This search looks for the share of Nb replaced by V that gives TaNbN2 (P31m) a volume per atom of 11.581 Å³, within 0.050 Å³. All runs use PBE in SIESTA. Only a fixed set of settings is available for runs, namely 0, 33.3, 66.7 and 100 %.

The first run, at 66.7 %, gives 10.970 Å³. The value is too low, but one run does not show the direction. We try 0 % next and get 11.603 Å³.

This is close enough to 11.581 Å³: 0 % gives 11.603 Å³. That makes two runs altogether. Interpolating between the runs, we would expect exactly 11.581 Å³ at about 2.3 %.